Determination of the share of S replaced by Se at which ZrS2 (CdI2 type) attains a specified lattice parameter c

At what share of S replaced by Se does the lattice parameter c of ZrS2 (CdI2 type) reach 6.11 Å, within 0.02 Å? Calculations with r2SCAN+D3(BJ) in the unnamed plane-wave code are used to answer this. Runs can be performed only at 0, 25, 50, 75 and 100 %.

The search begins at 25 %, which gives 5.95 Å.

The value falls short of the target. As one run does not reveal the direction, 75 % is tried next, giving 6.11 Å. This falls within the tolerance of the target, so the search ends.